At what biaxial strain in the (100) plane does the minimum direct gap of BaO2 (I4/mmm) reach 2.102 eV, within 0.001 eV? Calculations with PBEsol in VASP answer this. We may pick from -1.6, -0.8, 0, +0.8 and +1.6 %. No other setting can be run.

The first run, at 0 %, gives 2.096 eV. The result is too low. One run says nothing about direction. So −1.6 % is tried. The result is 2.015 eV. The result moved away from the target. Next is +1.6 %, on the other side. It gives 2.104 eV. Between 0 % and +1.6 % the target is crossed. So the next run is at +0.8 %. It gives 2.102 eV. This is within the tolerance. The search ends.